Finding a crystal with a wanted volume per atom among crystals with the zinc-blende structure

The question was which of 14 crystals with the zinc-blende structure has a volume per atom of 13.9 Å³, within 0.7 Å³. The volume per atom had to be calculated with r2SCAN+rVV10 in the unnamed plane-wave code for one candidate at a time.

The table below lists the mean atomic mass of each candidate, which was known beforehand:

```
candidate,mean atomic mass (u)
InP,73
BBi,110
BAs,43
MgS,28
CdSe,96
NaI,75
GaN,42
ZnSe,72
BN,12
GaSb,96
BeS,21
SrO,52
MgSe,52
SiC,20
```

For crystals with the zinc-blende structure, earlier results indicate that the volume per atom is mostly larger where the mean atomic mass is higher. The choice of candidates followed this.

The first candidate was GaSb, for which the volume per atom came out as 28.4 Å³. Since this exceeds the target, I turned to a crystal with a lower mean atomic mass, namely SrO (52 u), and obtained 21.5 Å³. That is too high, so I took a crystal with a lower mean atomic mass next: MgS, with a mean atomic mass of 28 u. It gave 22.5 Å³. With MgS the result moved the wrong way, contrary to expectation from the mean atomic mass. Other factors evidently play a part, and I carried on with the search. To bring the value down, the next crystal needed a lower mean atomic mass. I took BN, with 12 u, and the result was 5.9 Å³. The last two results, taken on a straight line, point to a mean atomic mass of about 20 u. With 20 u, SiC comes nearest of the remaining candidates, and its result was 10.3 Å³. On a straight line through the two latest results, the target corresponds to a mean atomic mass of about 27 u. Among the remaining crystals, BeS is closest at 21 u. It gave 14.3 Å³. This is the crystal sought. The search took six runs in total.